### Locating the biaxial strain in the (001) plane at which KNbO3 (cubic perovskite) attains a target band gap

At what biaxial strain in the (001) plane does KNbO3 (cubic perovskite) attain a band gap of 3.46 eV, to within 0.01 eV? Calculations with HSE06@PBE in GPAW are used to answer this. The calculations were performed on structures that had been relaxed with PBEsol beforehand. Calculations are available only at the following settings: -2, -1, 0, +1 and +2 %.

Starting at 0 %, one obtains 3.42 eV. This is below the target, and a single run does not show in which direction to move. A second run is therefore made at +2 %, giving 3.31 eV. A straight line through the last two results reaches the target at about -0.7 %. The nearest available setting, -1 %, gives 3.44 eV. Although the change was in the right direction, the target was not reached. Continuing to -2 % yields 3.46 eV. The result lies within the tolerance, so the search is concluded.